**Picking a crystal by c-axis lattice thermal conductivity at 300 K among crystals that contain selenium**

Using VASP 6.6.1 with rev-vdW-DF2, candidates from 9 crystals that contain selenium are calculated one by one until the c-axis lattice thermal conductivity at 300 K matches 1.25 W/(m K) within 0.08 W/(m K). The following table gives the mean atomic mass, which is known in advance for all candidates:

| candidate | structure | mean atomic mass (u) |
|---|---|---|
| MoSeS | P6_3mc | 69 |
| HfSeS | P3m1 | 97 |
| HfSnSe2S2 | P-3m1 | 87 |
| InSe | P-6m2 | 97 |
| AlSe | P-6m2 | 53 |
| MoSe2 | P6_3/mmc | 85 |
| GaSe | P-6m2 | 74 |
| Ga2SeS | R3m | 63 |
| BiSeCl | P6_3mc | 108 |

Earlier results for crystals that contain selenium show that those with a higher mean atomic mass mostly have a lower c-axis lattice thermal conductivity at 300 K, and this guides the choice.

1. The search begins with Ga2SeS, whose c-axis lattice thermal conductivity at 300 K is 1.84 W/(m K).
2. That is too high, so the next candidate should have a higher mean atomic mass: GaSe, with 74 u. It gives 1.23 W/(m K).

Here the search ends, since this is the crystal we wanted.